For SnO2 (rutile) we set out to find the strain along [001] under uniaxial stress at which its minimum direct gap reaches 0.957 eV, within 0.020 eV, by calculation with PBE in ABINIT 10.8.3. The structures used here were relaxed beforehand with PBEsol. Only the settings -3, -1.5, 0, +1.5 and +3 % were available for runs, and no values between them have been computed.

Our starting point was +3 %, where the calculation gave 0.760 eV. After the first run, made at an extreme of the range, came out too low, the direction of the search was fixed, and the following run at +1.5 % produced 0.860 eV.

Drawing a straight line through the two most recent results puts the target near 0.0 %. We therefore chose 0 %, which is as close as the settings allow, and found 0.962 eV. This lies within the tolerance, so the search ended here after three runs.